**Finding a target maximum atomic spin moment among crystals of two elements**

Which of 10 crystals of two elements has a maximum atomic spin moment of 0.75 μB, within 0.10 μB? The maximum atomic spin moment is calculated with PBE in CP2K, one candidate at a time. The crystal structures had been relaxed with PBEsol before these calculations.

The density of states near the Fermi level of each candidate is known from earlier calculations. The values are listed below.

```
candidate	structure	DOS within 0.2 eV of the Fermi level (states/eV per atom)
AlFe	P2_13	0.8
TiCu	CsCl type	1.8
FePd	R-3m	0.8
Ni2Pd	Immm	1.5
Fe2Co	Fmmm	0.6
Co3Mo	Cu3Au type	0.7
Fe5Ni	C2/m	0.8
FePd	P4/mmm	0.6
MnSn2	I4/mcm	0.5
Cu5Ru	R-3m	1.0
```

Earlier results for crystals of two elements show that those with a higher density of states near the Fermi level mostly have a smaller maximum atomic spin moment. This guides the choice of candidate.

First comes Fe5Ni. Its result is 2.59 μB.

This lies above the target. We therefore try Ni2Pd, whose density of states near the Fermi level is higher, at 1.5 states/eV per atom. Its result is 0.74 μB.

The crystal matches the target within the tolerance. The search ends.